### Which of the crystals that contain indium has the band gap we want?

I look among 12 crystals that contain indium for one with a band gap of 1.91 eV, within 0.08 eV. Each candidate is calculated separately with RPBE in SIESTA. All calculations start from structures relaxed with another method, PBEsol.

The mean atomic mass is known for all candidates. The table below shows it.

<table>
<tr><th>candidate</th><th>structure</th><th>mean atomic mass (u)</th></tr>
<tr><td>In2CS</td><td>R-3m</td><td>68.43</td></tr>
<tr><td>GaInSb2</td><td>Pmmn</td><td>107.02</td></tr>
<tr><td>Sc4GaInN6</td><td>Pm</td><td>37.37</td></tr>
<tr><td>AlGa4InP6</td><td>R3</td><td>50.54</td></tr>
<tr><td>Al2InBN4</td><td>Cm</td><td>29.45</td></tr>
<tr><td>In4Ag3Au</td><td>P3m1</td><td>122.48</td></tr>
<tr><td>Y6AlInN8</td><td>C2/m</td><td>49.21</td></tr>
<tr><td>AlIn5N6</td><td>P31m</td><td>57.09</td></tr>
<tr><td>Ga2InP3</td><td>I-4m2</td><td>57.86</td></tr>
<tr><td>In5SbP4</td><td>I-4</td><td>81.98</td></tr>
<tr><td>MgAlInO4</td><td>R3m</td><td>32.87</td></tr>
<tr><td>AlInCu2O4</td><td>P-3m1</td><td>41.61</td></tr>
</table>

Earlier results for crystals that contain indium show that those with a higher mean atomic mass mostly have a smaller band gap. I use this to choose the next candidate.

1. I begin the search with AlInCu2O4 and obtain 0.78 eV.
2. Since the value is too low, I move to Al2InBN4, whose mean atomic mass is lower at 29.45 u. The result is 1.96 eV.

So this crystal is the one I wanted, and I stop here.